**Picking a crystal from crystals that contain hafnium by its band gap**

Among 12 crystals that contain hafnium, we look for one with a band gap of 3.3 eV, to within 0.1 eV. Calculations use PBEsol in CP2K, one candidate per run. The geometries were taken from an earlier relaxation with PBE.

Here are the candidates with their known mean atomic masses:

```
candidate                  mean atomic mass (u)
La2HfPbO6 (R-3)                           75.95
HfWN2 (P4/mmm)                            97.59
HfPbS3 (Pnma)                             96.37
HfPbO3 (cubic perovskite)                 86.74
Zr3HfO8 (Immm)                            48.35
Hf3TiO8 (I-42m)                           59.28
Sr2ZrHfO6 (P4/mcc)                        54.09
Sr2ZrHfO6 (P4/mbm)                        54.09
HfSnS4 (Pc)                               70.91
HfSnPb2O6 (Pmm2)                          80.76
ZrHf2TiO8 (P-42m)                         52.01
HfCd4SnO8 (P2/m)                          62.49
```

For crystals that contain hafnium, earlier results show that the band gap is mostly smaller where the mean atomic mass is higher. We let this guide the search. For Sr2ZrHfO6 (P4/mbm), the first crystal calculated, the band gap is 3.8 eV. The value is above the target. A higher mean atomic mass is therefore sought, and Hf3TiO8 (59.28 u) is calculated next, giving 3.4 eV. This crystal meets the target, and the search ends after two runs.